# Mean nearest-neighbour distance of RbGeIBr2 (P4/mmm) as a function of pressure

PBE calculations in the unnamed code locate the pressure that gives RbGeIBr2 (P4/mmm) a mean nearest-neighbour distance of 2.873 Å, within 0.020 Å. The available runs cover 0, 2, 4 and 8 GPa and no settings in between.

A first calculation at 4 GPa returns 2.914 Å.

The current result is too high, and pressure usually brings the atoms closer together. The search therefore tries 8 GPa next and obtains 2.829 Å. The available settings do not include one that hits the target. Settings 4 GPa and 8 GPa are adjacent and their results enclose 2.873 Å, but both miss the tolerance. Setting 4 GPa gives the closer value, 2.914 Å. A straight line through the two results crosses the target at about 5.9 GPa.